Finding a crystal with a given effective electron mass among crystals that contain zirconium

We searched 12 crystals that contain zirconium for one with an effective electron mass of 0.73 mₑ, within 0.04 mₑ. Each candidate was calculated in turn with mBJ in VASP. The crystal structures had been relaxed beforehand with PBEsol. Earlier calculations provide the band gap for all candidates. The table lists them.

```
candidate    structure  band gap (eV)
ZrO2          P4_2/nmc          5.034
SrCaZr2O6       P4/mmm          4.343
ZrGe3O8           C2/m          3.715
Zr2GeO6             C2          5.453
SrCaZr2O6         Amm2          4.579
ZrHfTiPb3O9       P3m1          3.357
ZrSnO4              C2          4.596
Zr2NiPtSn2         R3m          0.746
ZrSiGePbO8          P2          2.717
Zr2SN2           P-3m1          1.173
Zr2HfSiO8        P-4m2          3.244
SrZr2PbO6        I-42m          4.197
```

The choice of candidates followed a trend from earlier results for crystals that contain zirconium. In these, the band gap and the effective electron mass mostly rise together.

The first calculation, for ZrSnO4, gives 0.92 mₑ. The value is too high. The next candidate, SrZr2PbO6, has a smaller band gap of 4.197 eV and gives 0.81 mₑ. A straight line through the last two results puts the target at a band gap of about 3.907 eV. Of the remaining candidates, ZrGe3O8 comes nearest (3.715 eV). It gives 0.39 mₑ. The search ended without a match. From the results so far and the search rule, the wanted crystal should have a band gap between 3.715 eV and 4.197 eV. None of the untried candidates lies in this range. The closest result was that of SrZr2PbO6, with 0.81 mₑ.